# Choosing the pressure at which Cs2SrV4O12 (P4/mmm) attains a required electronic permittivity

For Cs2SrV4O12 (P4/mmm), which pressure gives an electronic permittivity of 3.328, within 0.010? We answer this with calculations in VASP, using PBEsol. Only the settings 0, 1.5, 3 and 6 GPa are available for calculation.

The search starts at 1.5 GPa. The result there is 3.390. This is above the target. With only one result, the direction is not yet known, so a second run at 6 GPa is needed. It yields 3.536. A straight line through the last two runs reaches the target at about −0.4 GPa. The nearest available setting is 0 GPa, which gives 3.330. Since this is close enough to 3.328, the search ends at this point.